The question here is what strain along [001] under uniaxial stress brings the mean nearest-neighbour distance of SrCaZr2O6 (I-42m) to 2.169 Å, to within 0.001 Å. Calculations with PBEsol in VASP 6.6.1 answer it. The settings we could run are -2, -1, 0, +1 and +2 %. Nothing in between was computed.

Starting point +2 %, result 2.180 Å.

The value so far is too high. Since stretching a crystal usually moves its atoms apart, the next run goes to 0 %, which gives 2.169 Å.

This one is inside the tolerance, and the search ends with two runs.